The biaxial strain in the (0001) plane is to be found at which PtSb (NiAs type) has an in-plane stress of −3.4 GPa, within 0.4 GPa. Calculations are done with PET-OMAD-S in UPET. Runs can be performed at the following settings only: -2, -1, +1 and +2 %.

A first run at −1 % gives −1.7 GPa. So far the result is too high. It is known that more stretching needs more tensile stress. The next setting was therefore −2 %, which gave −3.5 GPa.

This is within the tolerance of the target, and the search ends. Interpolation between runs puts exactly −3.4 GPa at about −1.94 %.